The aim is to find the biaxial strain in the (100) plane at which the in-plane stress of NbCr2WN2 (P4/nmm) reaches 3.654 GPa, within 0.800 GPa. Calculations with r2SCAN in the unnamed code are used to answer this. Because the runs were restricted to -1.5, -0.75, +0.75 and +1.5 %, intermediate settings are not considered here.

A first calculation is made at +1.5 % and gives 7.989 GPa. As the result is too high and more stretching needs more tensile stress, the search moves to +0.75 %. That run gives 4.078 GPa. Since the target of 3.654 GPa is met within the tolerance, the search stops here.